# Screening crystals of space group Cm for a chosen minimum direct gap

Which of 10 crystals of space group Cm has a minimum direct gap of 0.724 eV, within 0.100 eV? To answer this, we calculate the minimum direct gap of one candidate after another with LDA in CP2K 2026.2. For each candidate, the mean nearest-neighbour distance has already been calculated. The table gives these values.

| candidate | mean nearest-neighbour distance (Å) |
|---|---|
| ScAlO3 | 1.87 |
| Al4GaInN6 | 1.90 |
| AlGaO3 | 1.81 |
| Ge5Te2Se2S | 2.63 |
| AlGa3O6 | 1.85 |
| AlInO3 | 1.88 |
| GaB3AsN3 | 1.56 |
| Bi4Te3S3 | 2.91 |
| Ga2InP3 | 2.37 |
| Zn2SeS | 2.33 |

Since earlier results for crystals of space group Cm show that a larger mean nearest-neighbour distance mostly accompanies a smaller minimum direct gap, we let the mean nearest-neighbour distance guide the choice.

For AlGa3O6, the first candidate, the minimum direct gap is found to be 2.721 eV. This is too high, so a crystal with a larger mean nearest-neighbour distance is taken next: Ge5Te2Se2S, with a mean nearest-neighbour distance of 2.63 Å. It gives 0.337 eV. From a linear estimate based on the last two results, the target should lie at a mean nearest-neighbour distance of about 2.50 Å. The nearest candidate left is Ga2InP3 (2.37 Å), which gives 1.005 eV. The closest result of the search was 1.005 eV, obtained for Ga2InP3. It does not complete the exercise, however. The rule applied throughout, combined with the results so far, confines the wanted mean nearest-neighbour distance to the interval from 2.37 Å to 2.63 Å, and no untried candidate has a value there. After three runs, the search is ended without a crystal being found.